Finding a target Debye temperature among crystals of three elements

This section records a search among 15 crystals of three elements for one with a Debye temperature of 433.64 K, within 20.00 K. Each candidate was calculated in turn with PET-MAD-S 1.6 in UPET. For each candidate, the mean nearest-neighbour distance is already known from earlier calculations. I collect these values in the following table.

| candidate | structure | mean nearest-neighbour distance (Å) |
|---|---|---|
| TiSiC2 | P6_3mc | 1.92 |
| CuScO2 | R-3m | 1.90 |
| Al5GeSn2 | P3m1 | 2.73 |
| Hf2TaC3 | I4/mmm | 2.26 |
| Sr3BiN | Pm-3m | 2.83 |
| NbWC | P4/nmm | 2.11 |
| BaMoO3 | cubic perovskite | 2.19 |
| Zr3HfN4 | P-6m2 | 2.27 |
| Al7As5P2 | R3m | 2.42 |
| GaCuTe2 | I4_1/amd | 2.77 |
| Cd2P2O7 | C2/m | 1.66 |
| Ti4AlSi3 | I4/mmm | 2.74 |
| Cu2RuMo | P4/mmm | 2.58 |
| AgSbS2 | Pnma | 2.50 |
| Cu4AgSn | F-43m | 2.61 |

For crystals of three elements, earlier results indicate that a larger mean nearest-neighbour distance mostly goes with a smaller value of Debye temperature, and I chose the candidates with this in mind. A first run for Ti4AlSi3 gives 409.90 K. Too low, so I looked for a smaller mean nearest-neighbour distance and took Al5GeSn2 (2.73 Å). The result is 215.20 K. The result for Al5GeSn2 moved away from the target, against the rule of thumb, so the mean nearest-neighbour distance is not all that counts. I continue the search. Since the result is too low, the next candidate has a smaller mean nearest-neighbour distance. I chose Zr3HfN4 (2.27 Å), which gives 630.40 K. A straight line through the last two results puts the target at a mean nearest-neighbour distance of about 2.49 Å. Of the remaining candidates, AgSbS2 comes closest (2.50 Å), and it gives 167.77 K. The linear estimate from the last two results is a mean nearest-neighbour distance of about 2.37 Å. Among the remaining crystals, Al7As5P2 with 2.42 Å is nearest, and its result is 415.38 K. So this is the crystal that the search was meant to find, reached after five runs.